**Band gap across crystals that contain zirconium**

Search among 12 crystals that contain zirconium for one with a band gap of 4.761 eV, with a tolerance of 0.100 eV. The band gap of each candidate is calculated in turn, with HSEsol in VASP. Before these calculations, all crystal structures had been relaxed with PBE+D3(BJ).

The mean atomic mass of each candidate is already known and is listed below.

```
candidate    structure  mean atomic mass (u)
ZrCl3         P6_3/mcm                 49.39
ZrAsBr            P3m1                 82.02
ZrTiN2Cl2         P2/m                 39.67
ZrWS4            P-6m2                 67.22
ZrCl4             P2/c                 46.60
ZrHf3Se8         P-3m1                104.87
ZrHfS4           P-3m1                 66.33
Zr4SeS7             Pm                 55.69
ZrSnS4           P-3m1                 56.36
ZrNCl             R-3m                 46.89
ZrSn3Te2Se6         Pm                 98.03
ZrHfS4            P2/m                 66.33
```

Within crystals that contain zirconium, earlier results mostly pair a higher mean atomic mass with a smaller band gap. The selection follows this.

ZrHfS4 (P-3m1) is calculated first and gives 1.420 eV. Too low. Next is ZrCl4, which has a lower mean atomic mass (46.60 u), giving 4.796 eV. That matches the target within tolerance, and the search ends with this crystal.